Setting the in-plane stress of MgGeSb2 (Pna2_1) through the biaxial strain in the (001) plane

The task was to find, by calculation with PET-OMat-S+D3(BJ) in UPET, the biaxial strain in the (001) plane at which MgGeSb2 (Pna2_1) has an in-plane stress of −0.823 GPa within 0.080 GPa. Keep in mind that we can run it at -1, -0.5, +0.5 and +1 %, and at no other setting.

At +1 %, the first calculation gave 0.803 GPa. The value so far is too high. Since more stretching needs more tensile stress, the next setting belongs on the side that corrects this, so I tried +0.5 %, which gives 0.401 GPa. Drawing a straight line through the last two results puts the target at roughly −1.02 %. The closest setting I could use was −1 %, and it gave −0.816 GPa. That meets the target within the tolerance, so there was no need to go further. In all, the search used three runs.